The density of Hg3Bi2S2Cl8 (C2/m) should come to 5.63 g/cm³, give or take 0.01 g/cm³. We vary the biaxial strain in the (100) plane and compute the density with r2SCAN+D3(BJ) in VASP. The available settings are -0.8, 0, +0.8 and +1.6 %. No other settings can be run.

First run: −0.8 %, giving 5.73 g/cm³. So far the result is too high. We know that stretching a crystal usually lowers its density. This points to 0 %, which gives 5.68 g/cm³.

From the last two runs, a straight line hits the target at roughly +0.80 %. At +0.8 %, the closest setting, the result is 5.63 g/cm³. That is close enough to 5.63 g/cm³. The search stops after three runs.